Our target is a uniaxial stress of -0.80 GPa for MgPbO2 (P4/nmm), with a tolerance of 0.06 GPa. The quantity to vary is the strain along [001] under uniaxial stress. Calculations are done with PET-OMAD-S in UPET. Only the settings -1.6, -0.8, +0.8 and +1.6 % are available for the calculations.

A first calculation at -0.8 % yields -0.31 GPa.

Physics helps here: more stretching needs more tensile stress. The current value is too high. So we move to -1.6 %. Its result is -0.83 GPa.

The tolerance is met. The search took two runs.